Runs with PBEsol in VASP search for the pressure that brings the density of AlAs (zinc blende) to 3.958 g/cm³, within 0.010 g/cm³. The available settings are 0, 1.5, 3, 4.5 and 6 GPa, and nothing in between can be run.

The first run, at 3 GPa, gives 3.835 g/cm³. Because pressure raises the density, a value that is too low calls for a move toward 6 GPa. There the result is 3.964 g/cm³. This lies within the tolerance. Done in two runs. Exactly 3.958 g/cm³ lies at about 5.86 GPa, interpolating between runs.